Search over biaxial strain in the (001) plane for a target mean nearest-neighbour distance of Ta7W (Im-3m)

Calculations with EAM in LAMMPS were used to find at which biaxial strain in the (001) plane the mean nearest-neighbour distance of Ta7W (Im-3m) came to 2.8465 Å, within 0.0020 Å. Runs were possible only at 0, +1.5, +3 and +4.5 %.

The first run, at 0 %, gave 2.8418 Å.
The value so far was too low. Since stretching a crystal usually moves its atoms apart, the next run used +1.5 %, which gave 2.8533 Å.
Between the adjacent settings 0 % and +1.5 %, the result passed through 2.8465 Å without either value landing within the tolerance. The recorded best was 0 %, with 2.8418 Å. On a straight line between the two results, the target would be reached at about +0.6 %.